**Screening crystals of two elements for a specified band gap**

Aim: to find which of 9 crystals of two elements has a band gap of 1.209 eV, within 0.200 eV. The band gap is calculated with SCAN in GPAW, one candidate at a time. The crystal structures had been relaxed beforehand with r2SCAN+D3(BJ). Already available for all candidates is the mean atomic mass, tabulated below.

| candidate | structure | mean atomic mass (u) |
|---|---|---|
| GaTe | C2/m | 99 |
| BiI | C2/m | 168 |
| MoSe2 | P2_1/m | 85 |
| GeC | P6_3/mmc | 42 |
| SiTe2 | Ibam | 94 |
| BiI | CsCl type | 168 |
| HBr | I4mm | 40 |
| SiBr3 | C2/m | 67 |
| TaS2 | CdI2 type | 82 |

Earlier results for crystals of two elements show that those with a higher mean atomic mass mostly have a smaller band gap. This guides the choice of candidates. First to be calculated is BiI (C2/m), with 0.650 eV. This is too low, so a crystal with a lower mean atomic mass is taken next: SiTe2, with 94 u. It gives 0.447 eV. For SiTe2 the value moved in the wrong direction. The mean atomic mass is thus not the only factor, and further candidates are calculated. Since the value lies below the target, TaS2 is chosen for its lower mean atomic mass of 82 u. Its result is 0.000 eV. Against the rule of thumb, TaS2 lies further from the target than before. The mean atomic mass evidently does not decide the matter alone, and the search goes on. Since the value lies below the target, GeC is chosen for its lower mean atomic mass of 42 u. Its result is 1.179 eV. The crystal sought has thus been found, and the search is complete.